## Finding the biaxial strain in the (110) plane that sets the minimum direct gap of ZrHfTi2O8 (P-4m2)

We look for the biaxial strain in the (110) plane at which ZrHfTi2O8 (P-4m2) has a minimum direct gap of 2.302 eV. A deviation of up to 0.006 eV is accepted. Each run is a PBEsol calculation with VASP. Runs are only possible at -2.4, -1.6, -0.8 and 0 %.

We start at 0 %. The result is 2.434 eV. The opening run used one end of the settings. Its value is above what we want. Only the settings on one side can help now. With -0.8 %, the result is 2.395 eV. Drawing a straight line through the last two results gives about -2.71 %. The next run is at -2.4 %, the nearest option. The result is 2.305 eV. This matches 2.302 eV within the tolerance. No further runs are needed.